This memo reports a search for the pressure at which Mg2Sn (antifluorite) has a minimum direct gap of 2.52 eV, to within 0.03 eV. All runs use r2SCAN in VASP 6.6.1. Runs are available only at 0, 2, 4, 6 and 8 GPa.

Run 1 was made at 0 GPa and gave 2.02 eV. Too low at the extreme setting means every candidate left lies on one side of it. The next run uses 4 GPa and returns 2.37 eV. Drawing a straight line through the last two results puts the target near 5.7 GPa. At 6 GPa, the nearest setting available, the result is 2.52 eV. Since this is within tolerance, the search ends after three runs.

Below is the complete list of runs, kept in the order they were performed.

| pressure (GPa) | minimum direct gap (eV) |
|---|---|
| 0 | 2.02 |
| 4 | 2.37 |
| 6 | 2.52 |